# Screening crystals of space group Pm-3m for a chosen value of density

I looked for a crystal among 10 crystals of space group Pm-3m whose density is 2.22 g/cm³, allowing 0.20 g/cm³ either way, using PBE in ABINIT on one candidate at a time.

For each candidate the table gives the known mean atomic mass.

| candidate | mean atomic mass (u) |
|---|---|
| Na3BrO | 32.97 |
| Sb | 121.76 |
| Na3IO | 42.37 |
| Na3ClO | 24.08 |
| As | 74.92 |
| AlCo3C | 43.16 |
| Mg3SbH3 | 28.24 |
| Ca3BiN | 68.64 |
| Te | 127.60 |
| Cr3GaO | 48.34 |

In earlier results for crystals of space group Pm-3m, the mean atomic mass and the density mostly rise together, with a higher mean atomic mass usually meaning a higher density. This guides my choice.

The first candidate is Sb, and its density comes out as 6.71 g/cm³. To bring the value down I go to a lower mean atomic mass: Na3IO at 42.37 u gives 3.31 g/cm³. The result is too high. Next is Mg3SbH3, whose mean atomic mass is lower at 28.24 u, and it gives 2.27 g/cm³. That matches the target of 2.22 g/cm³, so the search ends here after three runs.